Runs with r2SCAN in VASP are used to find the biaxial strain in the (001) plane at which In3AsP2 (Pmm2) reaches a band gap of 0.541 eV. A deviation of up to 0.020 eV is accepted. The runs are limited to -2, -1, 0, +1 and +2 %.

First run: at 0 %, the value is 0.664 eV. Too high so far. To find the direction, we try +1 %. The result is 0.590 eV. A straight line through the two latest points suggests +1.7 %. Running at +2 %, as close as the settings allow, gives 0.475 eV. The search ends without a match. Settings +1 % and +2 % are neighbours, and 0.541 eV falls between their results. Neither lies within the tolerance. Closest is +1 %, which gives 0.590 eV. Interpolating between the two results gives about +1.4 %.